This entry records a search over pressure for GeSnN2 (R-3m). The target is a mean nearest-neighbour distance of 2.290 Å, within 0.001 Å, and each run is an r2SCAN calculation in VASP. The available runs cover 0, 2.5, 5 and 7.5 GPa and nothing in between.

At 0 GPa the result is 2.299 Å. At this point the value was too high, and it is known that pressure usually brings the atoms closer together. Following that, I tried 2.5 GPa, which gave 2.289 Å. That is close enough, so no further runs were needed.